# Setting the Debye temperature of ZrB2 (P6/mmm) by variation of pressure

Using PBEsol in Quantum ESPRESSO, runs on ZrB2 (P6/mmm) are made at several values of pressure until the Debye temperature comes to 977.28 K, within 2.00 K. Calculations could be carried out only at the following settings: 0, 2.5, 5, 7.5 and 10 GPa.

The first run, at 0 GPa, gave 946.61 K. Because the first run was made at the extreme setting and its result was too low, the search can proceed in one direction only. The run at 2.5 GPa followed and gave 956.93 K. A straight line through the last two runs reaches the target at about 7.4 GPa. The nearest available setting, 7.5 GPa, gave 976.44 K. This result falls within the accepted tolerance around the target of 977.28 K. No further setting was tested.

All runs mentioned so far are summarised below, in the order they were made.

```
pressure (GPa)  elastic Debye temperature (K)
0                                      946.61
2.5                                    956.93
7.5                                    976.44
```